The question here concerns W2Si3C5 (R3m): for what strain along [0001] under uniaxial stress is its density equal to 7.63 g/cm³, within 0.01 g/cm³? I address it with PBEsol, as implemented in VASP 6.6.1. The available data are limited to the settings -2, -1, 0, +1 and +2 %.

The first run, at 0 %, gives 7.56 g/cm³. The search has so far produced a value that is too low. As stretching a crystal usually lowers its density, the setting to try next is −2 %. Its result is 7.63 g/cm³. With this result inside the tolerance, no further runs are needed. The search took two runs.